**Finding the biaxial strain in the (10-10) plane that gives Zr3Ti3Hg2 (R32) a target density**

We ask at which biaxial strain in the (10-10) plane the density of Zr3Ti3Hg2 (R32) reaches 9.106 g/cm³, within 0.020 g/cm³. We answer this with LDA calculations in VASP 6.6.1. Calculations are available only at -1, 0, +1 and +2 %.

We start at 0 %. This gives 9.198 g/cm³.

The current result is too high. It is known that stretching a crystal usually lowers its density. This points to +1 %, which yields 9.093 g/cm³. The target, 9.106 g/cm³, is thus met within the tolerance. In total the search took two runs.